# Searching crystals of space group P4/mmm for a given maximum zone-centre phonon frequency without LO shift

Take 9 crystals of space group P4/mmm. We're looking for a maximum zone-centre phonon frequency without LO shift of 155 cm⁻¹, to within 9 cm⁻¹. We compute one candidate at a time, with BEEF-vdW in VASP.

Here is what earlier calculations give for the bulk modulus of each candidate.

\begin{tabular}{lr}
\hline
candidate & bulk modulus (GPa) \\
\hline
In2Rh & 84 \\
TaRh & 233 \\
AlGaIr2 & 216 \\
In2Co & 81 \\
TaPd & 198 \\
Y2Sc2O & 68 \\
BaYSe2F & 53 \\
TaPt & 238 \\
Hf3Pd5 & 151 \\
\hline
\end{tabular}

Here is a useful trend. Among crystals of space group P4/mmm, when the bulk modulus is higher, the maximum zone-centre phonon frequency without LO shift is mostly lower. Earlier results show this. We follow it.

The first run is AlGaIr2, and it gives 357 cm⁻¹. Too high. So next we want a higher bulk modulus. That's TaPt, at 238 GPa. It gives 155 cm⁻¹. That matches 155 cm⁻¹. This is the one. It took two runs.